The task: among 11 crystals of space group P3m1, find one with a net spin moment per atom of 0.73 μB, give or take 0.06 μB. Each candidate is calculated separately with LDA, using VASP.

For each candidate, the mean nearest-neighbour distance is known from earlier calculations and is shown in the table.

\begin{tabular}{lr}
\hline
candidate & mean nearest-neighbour distance (Å) \\
\hline
ZnCoO2 & 1.9116 \\
ZrCr2MoN4 & 2.0701 \\
EuSiCO & 1.9716 \\
La3GdO6 & 2.3567 \\
GdScO3 & 2.1418 \\
MnCd2NiO4 & 1.9826 \\
ReWSe3S & 2.4651 \\
InCoNi & 2.4893 \\
LaGdO3 & 2.3162 \\
NbReSe3S & 2.4966 \\
CoCuAgIr & 2.5663 \\
\hline
\end{tabular}

Earlier results for crystals of space group P3m1 show that those with a larger mean nearest-neighbour distance mostly have a smaller net spin moment per atom. We use this to guide the choice. Starting with GdScO3, we get 1.40 μB. That's above the target. Next is InCoNi, whose mean nearest-neighbour distance is larger at 2.4893 Å, and it gives 0.41 μB. The last two results define a straight line that meets the target at a mean nearest-neighbour distance of around 2.3770 Å. The nearest remaining crystal is La3GdO6 (2.3567 Å), which gives 0.70 μB. That is close enough. La3GdO6 gives 0.70 μB, and the target of 0.73 μB is met after three runs.